## Screening crystals of space group Cmcm by maximum zone-centre phonon frequency without LO shift

Calculations in the unnamed plane-wave code with PBEsol give the maximum zone-centre phonon frequency without LO shift of one candidate at a time. The search covers 12 crystals of space group Cmcm. The target is 620.70 cm⁻¹, within 20.00 cm⁻¹.

For every candidate, the mean atomic mass is known in advance:

| candidate | mean atomic mass (u) |
|---|---|
| AlNi | 42.84 |
| Cu2AgSn | 88.42 |
| ZrPb2 | 168.54 |
| VC | 31.48 |
| MnPbO2 | 73.53 |
| CaCu2Sn2 | 80.92 |
| NiMoO4 | 36.44 |
| ZrGe2 | 78.83 |
| ZrSn2 | 109.55 |
| BaPdS2O | 64.77 |
| FeCo3Ge | 61.05 |
| NiB | 34.75 |

Earlier results for crystals of space group Cmcm show a trend. Those with a higher mean atomic mass mostly have a lower maximum zone-centre phonon frequency without LO shift. This guides the choice.

We start with BaPdS2O. The result is 521.82 cm⁻¹.

This falls short. A lower mean atomic mass should help, so FeCo3Ge is tried. Its mean atomic mass is 61.05 u, its result 300.42 cm⁻¹.

FeCo3Ge did not follow the trend. Its result lies further from the target. Clearly mean atomic mass is only part of the picture. The search goes on. A value below the target calls for a lower mean atomic mass. The choice is VC, whose mean atomic mass is 31.48 u, and its result is 611.99 cm⁻¹.

Close enough. This is the crystal with a result near 620.70 cm⁻¹, and no more candidates are needed.